I had 14 crystals of space group P4/mmm and wanted one with an elastic constant C44 of 73.86 GPa, give or take 5.00 GPa. Using PET-OMat-S in UPET, I calculated the elastic constant C44 for one candidate after another.

Earlier calculations already give the volume per atom of each candidate, and I have collected them in the table below.

```
candidate,volume per atom (Å³)
Ba2VSbO6,14.054
Hg2Pd,23.377
NiPt2Os,14.173
Ba2CeWS6,26.128
Y2CdPdSn4,23.784
TiVN2,9.216
NiMo,13.120
Mn6GeSnC2,11.434
SnPbSe2,28.982
Sc2V2CuPt,16.736
Cs2TlAuI6,45.711
FeNiAu2,14.785
MnNi3Pt2,12.929
ZnPd,14.457
```

Earlier results for crystals of space group P4/mmm show that those with a larger volume per atom mostly have a lower elastic constant C44, and I used this to guide my choice.

I started with Cs2TlAuI6, which gives 1.50 GPa. The result is below the target, so I picked SnPbSe2, whose volume per atom is smaller at 28.982 Å³. It gives 12.33 GPa. Since the value is too low, I chose Sc2V2CuPt, with a volume per atom of 16.736 Å³, which is smaller. The result is 62.09 GPa. By a straight line through the last two points, the target should lie at a volume per atom near 13.839 Å³. I chose Ba2VSbO6 (14.054 Å³) and got 89.69 GPa. A straight line through the last two results puts the target at a volume per atom of about 15.592 Å³. Of the remaining candidates, FeNiAu2 comes nearest (14.785 Å³), and it gives 75.57 GPa. That value is what I was looking for, so the search ends with this crystal.